Which biaxial strain in the (111) plane brings the density of MnNi2Sn (Heusler) to 9.207 g/cm³, within 0.010 g/cm³? Calculations with PBEsol, done in VASP, settle this. The available settings are -2.25, -1.5, -0.75 and 0 %. No other setting can be run.

The search starts at 0 %. The result is 9.119 g/cm³. The value so far is too low. Since stretching a crystal usually lowers its density, the next setting is −1.5 %. It gives 9.289 g/cm³. A straight line through the last two runs reaches the target at about −0.78 %. The nearest available setting is −0.75 %. It gives 9.206 g/cm³. This is close enough. The search stops.